### Which biaxial strain in the (111) plane gives K2GaAgCl6 (Fm-3m) the wanted mean nearest-neighbour distance

I want the biaxial strain in the (111) plane at which K2GaAgCl6 (Fm-3m) has a mean nearest-neighbour distance of 2.6159 Å, to within 0.0010 Å. To find it, I run PET-OMAD-S calculations in UPET 0.3.1. For the calculations, I am limited to -1.5, -1, -0.5 and 0 %.

The first run, at 0 %, gives 2.6299 Å. The result is too high. I know that stretching a crystal usually moves its atoms apart, so the next setting is -1 %. It gives 2.6187 Å. Since the last step helped but did not reach the target, I go further, to -1.5 %. The result is 2.6117 Å. Since -1.5 % and -1 % are adjacent settings whose results straddle the target of 2.6159 Å, and both fall outside the tolerance, no setting succeeds. I report -1 % as the closest, with 2.6187 Å, and an interpolated estimate of about -1.20 %.